## Crystals that contain aluminium: screening by maximum zone-centre phonon frequency without LO shift

The aim is to find, among 11 crystals that contain aluminium, one with a maximum zone-centre phonon frequency without LO shift of 207.03 cm⁻¹ (tolerance 20.00 cm⁻¹). Candidates are calculated one by one using optB88-vdW in SIESTA 5.4.2. Values of mean nearest-neighbour distance from earlier calculations are listed for every candidate below.

```
candidate	structure	mean nearest-neighbour distance (Å)
Al4PN3	Cm	1.98
AlAg2BS4	I-4	2.16
Al2Ru	I4/mmm	2.62
Al3Mo	I4/mmm	2.71
Al2Au	antifluorite	2.65
Al3Sb2As	I-4m2	2.62
AlPt3	Cu3Au type	2.78
Al4As3P	Amm2	2.45
TaAl3	I4/mmm	2.74
GaAlN2	P3m1	1.93
AlPt	CsCl type	2.69
```

Among crystals that contain aluminium, a larger mean nearest-neighbour distance has mostly gone with a lower maximum zone-centre phonon frequency without LO shift in earlier results. The search used this as a guide.

1. First candidate: Al2Au, 246.00 cm⁻¹.
2. The value is above the target, so Al3Mo is chosen for its larger mean nearest-neighbour distance of 2.71 Å. Its result is 359.18 cm⁻¹.
3. Against expectation, Al3Mo took the result away from the target. Clearly more than mean nearest-neighbour distance is involved. The search proceeds with the remaining candidates. To bring the value down, a candidate with a larger mean nearest-neighbour distance is needed. AlPt3, whose mean nearest-neighbour distance is 2.78 Å, gives 204.79 cm⁻¹.

This crystal meets the target within the tolerance, and the search finished after three runs.